**Using biaxial strain in the (100) plane to adjust the density of RbSn2PCl6 (P4/mmm)**

Our task is to find the biaxial strain in the (100) plane that brings the density of RbSn2PCl6 (P4/mmm) to 3.130 g/cm³, within 0.010 g/cm³. Each trial is a calculation with PBEsol, run in VASP. Not every setting can be computed. The runs are limited to -2.4, -1.2, 0, +1.2 and +2.4 %.

A first calculation at +1.2 % gives 3.060 g/cm³. Here the result is too low. Since stretching a crystal usually lowers its density, we can tell where to look rather than guess. The next run uses -1.2 %, and it yields 3.188 g/cm³. A linear estimate from the last two runs puts the target at about -0.1 %. The closest setting we can use is 0 %, and it gives 3.124 g/cm³. At 0 % we obtain 3.124 g/cm³, and the target is met. In total the search took three runs.

The runs described so far are gathered below. Each row is one run, listed in the order in which it was made.

| strain (%) | density (g/cm³) |
|---|---|
| 1.2 | 3.060 |
| -1.2 | 3.188 |
| 0 | 3.124 |